Which strain along [0001] under uniaxial stress gives AlCuAg (P3m1) the wanted volume per atom

At which strain along [0001] under uniaxial stress does the volume per atom of AlCuAg (P3m1) come to 14.57 Å³, within 0.01 Å³? This was answered with PBEsol calculations in VASP 6.6.1. Runs were possible only at -2.4, -1.2, 0, +1.2 and +2.4 %.

At 0 %, the first run gave 14.55 Å³. It is known that stretching a crystal usually gives it more volume. Because the current value was too low, +1.2 % was chosen next. It gave 14.62 Å³. No setting met the tolerance. The target of 14.57 Å³ lay between the results for 0 % and +1.2 %, two neighbouring settings, but neither result came within the tolerance. The closest was 0 %, at 14.55 Å³. A linear interpolation between the two results reached the target at about +0.3 %.